## Screening crystals that contain sulfur for a given value of band gap

Among 13 crystals that contain sulfur, the aim is to find a crystal with a band gap of 0.99 eV, within 0.06 eV. The calculations use LDA+U in VASP and treat one candidate at a time.

The following table lists the volume per atom of each candidate, taken from earlier calculations.

```
candidate          volume per atom (Å³)
AlGa2Cu3S6 (C2/m)                 18.24
SnSO (P4/nmm)                     15.13
Sc2Ti2S7 (C2/m)                   22.77
AlCuS2 (R-3m)                     17.84
Cu2WSe2S2 (Fmm2)                  20.98
LiTiS2 (P-3m1)                    15.20
Mg2TeS (P-4m2)                    26.75
Al2GaCu3S6 (C2/m)                 18.05
MoSO (P4/nmm)                     13.59
CdS (wurtzite)                    24.10
PbSO (P4/nmm)                     16.62
GeSO (P4/nmm)                     13.09
GaCuS2 (R-3m)                     18.43
```

Since earlier results for crystals that contain sulfur show a larger volume per atom mostly going with a larger band gap, the volume per atom is used to guide the choice. Mg2TeS is calculated first. Its band gap is 1.58 eV. This is too high, so a crystal with a smaller volume per atom is next: Sc2Ti2S7, whose volume per atom is 22.77 Å³. It gives 0.75 eV. According to a straight line through the last two results, a volume per atom of about 23.92 Å³ should meet the target. The closest of the remaining crystals is CdS, with 24.10 Å³, which gives 1.03 eV. The search ends here, as this crystal is the one that was looked for.